# The Young's modulus of crystals that contain gallium: a search for a target value

The task is to find, among 10 crystals that contain gallium, one whose Young's modulus equals 345.58 GPa within 4.00 GPa. Calculations with PBE in SIESTA are done one candidate at a time. For each candidate, the volume per atom has already been calculated. We collect these values here.

| candidate | structure | volume per atom (Å³) |
|---|---|---|
| GaIn2Sb3 | Cc | 34.66 |
| GaN | rock salt | 9.88 |
| GaAs | rock salt | 20.00 |
| Na6ZnGa2 | R-3m | 27.04 |
| GaInCdSe4 | I-4 | 28.53 |
| AlGaF6 | R-3 | 11.56 |
| Al2GaAs3 | I-4m2 | 24.07 |
| GaAlSb2 | P-4m2 | 30.51 |
| GaAuSe2 | R3m | 27.07 |
| AlGaPN | P3m1 | 16.15 |

Earlier results for crystals that contain gallium show a pattern. Those with a larger volume per atom mostly have a lower Young's modulus. This guides the choice of candidates.

The starting candidate is GaInCdSe4. The value obtained is 43.24 GPa.

The result lies below the target. We therefore turn to a crystal with a smaller volume per atom: GaN, at 9.88 Å³. Its value is 343.69 GPa.

The search is complete after two runs. This is the crystal sought.